## Searching crystals that contain silver for a given Young's modulus

Candidates: 9 crystals that contain silver. Target Young's modulus: 49 GPa, within 3 GPa. Method: PET-OMat-S in UPET, one candidate at a time.

The table lists the formation energy for each candidate. The values come from earlier calculations.

| candidate | structure | formation energy (eV/atom) |
|---|---|---|
| Ag5AuPt6 | I4/mmm | -0.02 |
| CoCuAg2 | Pmm2 | 0.32 |
| Mg3Ag2S4 | P-43m | -0.88 |
| AlGaAg2Te4 | Pc | -0.33 |
| NiAg3 | P4/mmm | 0.13 |
| In3Ni2Ag | Cmmm | -0.10 |
| CuAgRu | P3m1 | 0.33 |
| Al2Co2Ag | R-3m | -0.03 |
| LiAg3Pt2H4 | C2 | -0.06 |

Among crystals that contain silver, a higher formation energy mostly goes with a higher Young's modulus. Earlier results show this. The choice of candidate follows it.

The opening candidate, NiAg3, yields 75 GPa.

Too high. LiAg3Pt2H4, with a lower formation energy of -0.06 eV/atom, comes next. It yields 50 GPa.

This is the crystal sought. The search ends after two runs.